Using GFN1-xTB in tblite 0.8.0, we look for the biaxial strain in the (001) plane that gives In3AsP2 (Pmm2) a volume per atom of 26.85 Å³, within 0.04 Å³. For this question the available settings are -2, -1, 0, +1 and +2 %, and the answer must be drawn from among them.

At 0 %, the starting point, the result is 27.03 Å³. It helps here to recall that stretching a crystal usually gives it more volume. The value obtained so far is too high, so the next run uses -2 %, on the side this indicates, and yields 26.62 Å³.

Drawing a straight line through the last two results, we expect the target at about -0.9 %. The closest setting we can use is -1 %. It gives 26.83 Å³. That is within the tolerance, and the search stops here.